We looked for the biaxial strain in the (0001) plane at which the volume per atom of HfWN2 (P-6m2) comes to 10.61 Å³, give or take 0.02 Å³. All runs were done with PBEsol in VASP. Keep in mind that results exist only at 0, +1.5, +3 and +4.5 %.

The search begins at +4.5 %, with a result of 11.09 Å³.

The value so far is too high. Since stretching a crystal usually gives it more volume, the next setting to try is +1.5 %, which gives 10.76 Å³.

A straight line through the last two runs reaches the target at about +0.1 %. The nearest available setting is 0 %, which gives 10.62 Å³.

That result is within the tolerance, which ends the search.